For ZrTi2Si2Ge (Cmmm), we are looking for the strain along [100] under uniaxial stress that gives a volume per atom of 16.36 Å³ within 0.01 Å³. Each run is a PBE calculation in VASP 6.6.1. For now, the set of settings we can run is limited to -0.75, 0, +0.75 and +1.5 %.

The first run, at +0.75 %, gives 16.40 Å³. Our current value is too high, and stretching a crystal usually gives it more volume. That tells us which side to search, so the next setting was −0.75 %, giving 16.33 Å³. A linear estimate from the last two runs points to about −0.11 %. The nearest available setting is 0 %, and it gives 16.36 Å³. That is within the tolerance, so the search ends here after three runs.

All runs from this round are collected below, oldest first.

\begin{tabular}{lr}
\hline
strain (\%) & volume per atom (Å³) \\
\hline
0.75 & 16.40 \\
-0.75 & 16.33 \\
0 & 16.36 \\
\hline
\end{tabular}